This search varies the share of Ni replaced by Pt for YNiSb (half-Heusler) until its density comes within 0.10 g/cm³ of 6.88 g/cm³. Each run uses SevenNet-l3i5 in SevenNet 0.13.0. Runs are possible only at 0, 25, 50, 75 and 100 %.

The first run, at 50 %, gives 8.17 g/cm³. The value lies above the target, and a single point gives no direction. We therefore try 75 % and get 8.73 g/cm³. The last step went the wrong way, so the next run lies on the other side, at 25 %. It gives 7.59 g/cm³. The change points the right way but falls short. We continue to 0 % and get 6.95 g/cm³. This lies within the tolerance, so the search ends after four runs.